**Crystals that contain oxygen: screening by minimum direct gap**

Calculations with RPBE in GPAW are made, one candidate after another, to find which of 13 crystals that contain oxygen reaches a minimum direct gap of 2.08 eV within 0.20 eV. All structures used here were first relaxed with PBE. The candidates, together with their known mean atomic mass, are as follows:

```
candidate         mean atomic mass (u)
Li2TaSbO6 (R-3)                   41.3
SiCO4 (C222_1)                    17.3
GeSnO4 (Cmmm)                     42.6
YAl3O6 (C2/m)                     26.6
SiO2 (P6_422)                     20.0
MgSn2O3 (P3m1)                    51.6
LiNbO3 (R3c)                      29.6
Na2TaNbO6 (P4/m)                  41.6
YTaO4 (P2/c)                      55.6
TaAsO4 (Pnna)                     53.3
ScGaO3 (Cm)                       32.5
TiWBi2O8 (C2)                     64.8
HfTiInCuO6 (R3)                   50.1
```

Earlier results for crystals that contain oxygen show that those with a higher mean atomic mass mostly have a smaller minimum direct gap. This guides the choice of candidates.

The first candidate is MgSn2O3, for which the minimum direct gap comes out as 0.53 eV.

The value lies below the target. The search therefore turns to Li2TaSbO6, whose mean atomic mass of 41.3 u is lower, and obtains 3.35 eV.

The last two results, joined by a straight line, suggest a mean atomic mass of about 45.9 u. Among the candidates not yet calculated, GeSnO4 (42.6 u) is closest. It gives 0.71 eV.

As the result falls short of the target, the next candidate should have a lower mean atomic mass. Na2TaNbO6, with 41.6 u, gives 2.25 eV.

Since this result is within the tolerance, the crystal in question is the one looked for.